The question here is which share of Zr replaced by Hf brings the lattice parameter a of ZrN (rock salt) to 4.5387 Å within 0.0040 Å. It is answered with SevenNet-l3i5 calculations in SevenNet 0.13.0. At settings other than 0, 25, 50, 75 and 100 %, no runs could be done.

At 50 %, the first calculation gives 4.5737 Å.

Too high so far, and with only one run the direction is not known. A second run at 25 % gives 4.5936 Å.

A straight line through the last two runs reaches the target at about 94 %. The nearest available setting is 100 %, which gives 4.5371 Å.

The difference from the target is within the tolerance, and the search was complete after three runs.